For Y6AlPbC2 (P4/mmm), the mean nearest-neighbour distance should reach 2.56 Å, within 0.01 Å. The biaxial strain in the (001) plane needed is found with LDA in GPAW. The choice is limited to -3, -2, -1 and 0 %, since runs are possible only there.

Starting at −3 %, the value is 2.54 Å. −1 % comes next and gives 2.58 Å. It was chosen because the value so far is too low and stretching a crystal usually moves its atoms apart. A straight line through the last two runs reaches the target at about −2.0 %. The nearest available setting, −2 %, gives 2.56 Å. This is within the tolerance, so the search ends after three runs.